### Setting the mean nearest-neighbour distance of Ni3Pd (Cmmm) through adjustment of the pressure

This section determines, by PBE calculations in VASP, the pressure that brings the mean nearest-neighbour distance of Ni3Pd (Cmmm) to 2.39 Å with a tolerance of 0.01 Å. The set of permitted settings is limited to 0, 4, 8 and 16 GPa, and any run must use one of these.

Run one is made at 0 GPa and gives 2.45 Å. The value so far is too high. Since pressure usually brings the atoms closer together, the next setting lies on the side this indicates, and 8 GPa gives 2.41 Å. The last step went the right way but not far enough, so the next run is at 16 GPa, further on. It gives 2.39 Å. The result is within tolerance, which concludes the search.